The objective is a band gap of 1.198 eV for GaP (wurtzite), to within 0.020 eV, by adjusting the shear strain between [0001] and [11-20]. Each run is a PBEsol calculation in the unnamed code. Calculations are available only at the following settings: 0, +1.8, +3.6 and +5.4 %.

At 0 %, the initial run gives 1.291 eV.
The opening run was placed at the end of the range and returned a value above the target. This leaves candidate settings on one side only. The run at +1.8 % follows and yields 1.276 eV.
The change was in the correct direction but insufficient, so the search continues further to +3.6 %, where the value is 1.239 eV.
From a straight line through the previous two points, the target should be reached at roughly +5.6 %. The next run, at +5.4 %, gives 1.151 eV.
The search ends without a setting that satisfies the tolerance. Between the adjacent settings +3.6 % and +5.4 % the result crosses 1.198 eV, but neither value is close enough. Of the two, +3.6 % comes closest with 1.239 eV. Interpolating linearly, the target would be reached at about +4.4 %.